CuAu (P4/mmm): adjusting pressure to reach a given density

Using the unnamed code at the r2SCAN level, we searched for the pressure giving CuAu (P4/mmm) a density of 17.06 g/cm³, within 0.20 g/cm³. Only -2, 0, 30 and 50 GPa can be used as settings for the runs.

The first run, at 50 GPa, gives 18.01 g/cm³. Because pressure raises the density, a result that is too high calls for a move towards 30 GPa. That run gives 17.00 g/cm³. That is within the tolerance of the target, so the search stops here.